This search looks for the strain along [1-100] under uniaxial stress that gives SiC (R3m) a minimum direct gap of 2.785 eV, with a tolerance of 0.008 eV. All runs use PBE in SIESTA. Before these calculations, all structures had been relaxed with PBEsol. The available settings are limited to 0, +1.5, +3 and +4.5 %.

A first calculation at 0 % yields 2.943 eV. The starting setting lay at the limit of the range, and its value exceeded the target. All remaining candidates lay on one side of it. +1.5 % was tried next and gave 2.890 eV.

A linear estimate from the last two results puts the target near +4.5 %. The closest setting is +4.5 %, which gives 2.782 eV. The target of 2.785 eV is met within the tolerance, and the search is complete.